**Searching crystals that contain magnesium for a given formation energy**

Here the goal is a formation energy of −1.9195 eV/atom, to within 0.0900 eV/atom, among 12 crystals that contain magnesium. I did the calculations one by one with LDA in SIESTA.

From earlier calculations I already had the mean nearest-neighbour distance of each candidate:

```
candidate   structure  mean nearest-neighbour distance (Å)
MgZnO2             Cm                                 1.95
K2MgF4         I4/mmm                                 2.12
Mg2ZnCdO4        R-3m                                 2.13
MgScAu2       Heusler                                 2.83
BaLi4MgSi2       Pmm2                                 2.68
Mg2SnPF3       P4/mmm                                 2.40
Mg2In2HgSi         Pm                                 2.77
Mg4AsCl5        P-62m                                 2.48
MgPbSe2          R-3m                                 2.83
MgSe           P6_3mc                                 2.56
Mg2SnPBr3      P4/mmm                                 2.77
K4Mg4Sb3As       I4mm                                 3.02
```

Among crystals that contain magnesium, a larger mean nearest-neighbour distance has mostly gone with a higher formation energy in earlier results. I relied on that when picking candidates.

The first candidate is Mg2ZnCdO4, and its formation energy comes out as −2.4322 eV/atom. That is too low. The next candidate has a larger mean nearest-neighbour distance. It is Mg2SnPF3, at 2.40 Å, and it gives −1.9025 eV/atom. Mg2SnPF3 comes out at −1.9025 eV/atom, on target. In total I needed two runs.